What strain along [001] under uniaxial stress brings the volume per atom of Si2GeO6 (C2) to 13.598 Å³, within 0.020 Å³? This was settled by calculations with rigid-ion Morse, using LAMMPS. Calculations are restricted to the settings -1.5, -0.75, 0, +0.75 and +1.5 %, and no others can be run.

First, a run at -0.75 % was made, giving 13.660 Å³.
So far the value is too high. The next setting, -1.5 %, was picked on the side indicated by the fact that stretching a crystal usually gives it more volume, and it gave 13.584 Å³.
With this result the target of 13.598 Å³ is reached within the tolerance, and the search was ended after two runs.